## Screening crystals of space group Pmmm that contain carbon by lattice parameter a: a guide for beginners

In this example we have 13 crystals of space group Pmmm that contain carbon and want to find one whose lattice parameter a is 3.04 Å, within 0.02 Å. The lattice parameter a is calculated for one candidate at a time, using PBEsol in Quantum ESPRESSO.

The following table lists the candidates together with their mean atomic mass, which is already known.

| candidate | mean atomic mass (u) |
|---|---|
| Ta2NbCr3C6 | 57 |
| NbCr5C6 | 35 |
| TaNbCr4C6 | 46 |
| Zr4CN3 | 52 |
| Ta3VC4 | 80 |
| Ta5NbC6 | 89 |
| Mn3In2Ru3C2 | 72 |
| Ti4CN3 | 31 |
| Nb4As3C | 76 |
| Ta3NbC4 | 85 |
| Nb4P3C | 60 |
| Si2SnCO8 | 26 |
| TaNb3C4 | 63 |

To choose among the candidates, we rely on earlier results for crystals of space group Pmmm that contain carbon. In those, a higher mean atomic mass has mostly been accompanied by a larger lattice parameter a. A first calculation for TaNbCr4C6 gives 3.00 Å. That falls short of the target, so we move to a higher mean atomic mass and calculate Ta2NbCr3C6 (57 u). The result is 3.05 Å. With this result we have found the crystal we were after, and no further calculations are needed. In total, the search for 3.04 Å took two runs.